Here the search runs over 9 crystals of space group P-6m2 that contain tungsten: the aim is a longitudinal speed of sound of 5.6 km/s, within 0.1 km/s, and each candidate is calculated on its own with PET-OMat-S in UPET. Each candidate comes with a known mean atomic mass, listed here:

\begin{tabular}{lr}
\hline
candidate & mean atomic mass (u) \\
\hline
Al3Ru3W2 & 93.98 \\
Pt3Ru3W2 & 157.02 \\
Ta2W3N5 & 98.35 \\
NbCo6W & 78.79 \\
Ir3Ru3W2 & 155.94 \\
TaNi6W & 89.62 \\
WMo3N4 & 65.96 \\
Ta4WN5 & 97.77 \\
W5MoN6 & 91.60 \\
\hline
\end{tabular}

Earlier results for crystals of space group P-6m2 that contain tungsten show that those with a higher mean atomic mass mostly have a lower longitudinal speed of sound, which helps to guide the choice. For W5MoN6, the first crystal calculated, the longitudinal speed of sound is 6.1 km/s. Since the value is above the target, a crystal with a higher mean atomic mass comes next. Ta2W3N5, whose mean atomic mass is 98.35 u, yields 5.9 km/s. The last result is too high. Going to a higher mean atomic mass means Ir3Ru3W2, with 155.94 u, and its result is 5.6 km/s. With that result, the search has found its crystal, after three runs.